Matching a prescribed mean nearest-neighbour distance within a set of crystals that contain tin

Which of 12 crystals that contain tin has a mean nearest-neighbour distance of 2.0446 Å, within 0.0400 Å? We calculate mean nearest-neighbour distance for one candidate at a time, at the AM05 level with VASP. Below, the candidates are listed with their known mean atomic mass.

| candidate | structure | mean atomic mass (u) |
|---|---|---|
| SnO2 | Pbcn | 50.2 |
| Ru2Os2GeSn3 | P1 | 126.4 |
| CsSnI3 | cubic perovskite | 126.5 |
| Ge2Sn2Pb3C3 | R3m | 104.0 |
| Pt2SnBi | P-6m2 | 179.5 |
| GaCuSn | I4mm | 84.0 |
| SiSn4 | R-3m | 100.6 |
| Ba2SnO4 | I4/mmm | 65.3 |
| Be2SiSnN4 | Ama2 | 27.6 |
| Ge2Sn | P-6m2 | 88.0 |
| Mg2Sn | antifluorite | 55.8 |
| Sr2HfSnO6 | C2/m | 56.8 |

Within crystals that contain tin, previous results link a higher mean atomic mass mostly to a larger mean nearest-neighbour distance. The next candidate is chosen with this in mind. First in line is Ge2Sn2Pb3C3, with a mean nearest-neighbour distance of 2.3904 Å. A lower mean atomic mass is needed, and Ba2SnO4 (65.3 u) is calculated next, returning 2.2250 Å. Since the value is too high, Mg2Sn is tried next, having a lower mean atomic mass of 55.8 u. It yields 2.9315 Å. For Mg2Sn, the value departs from the target despite the guidance from mean atomic mass. Other factors evidently matter, and the search goes on. Next is Be2SiSnN4, whose mean atomic mass of 27.6 u is lower. Its result is 1.7805 Å. From a straight line through the two latest points, the target lies near a mean atomic mass of 34.1 u. We calculate SnO2, at 50.2 u, and obtain 2.0464 Å. With this, the crystal sought is found after five runs.